Among 12 crystals of three elements, we look for an effective hole mass of 3.04 mₑ, within 0.08 mₑ, by computing one candidate at a time with PW91 in GPAW. All calculations use structures that we first relax with r2SCAN.

Earlier calculations provide the band gap of each candidate, listed in the following table.

```
candidate  structure  band gap (eV)
CdSnO2        P2_1/m           0.57
SiGeO4            C2           4.22
Ga2HgS4         Ama2           0.69
HfSiC2          P3m1           1.25
ZrSiC2          P3m1           0.90
ScAlN2            Cm           2.65
MgGeN2        Pna2_1           2.88
K3MoI6         Fm-3m           1.39
SnSiO4            C2           2.66
ZnSiN2          P3m1           0.75
K3MoBr6        Fm-3m           1.51
MgGeAs2       Pna2_1           0.74
```

We select candidates using earlier results for crystals of three elements, in which a larger band gap mostly accompanies a larger effective hole mass.

The first candidate is MgGeN2, whose effective hole mass comes out at 0.57 mₑ.

A larger band gap should raise the result, so we calculate SiGeO4, with 4.22 eV, and find 3.04 mₑ.

This crystal fulfils the criterion, which concludes the search.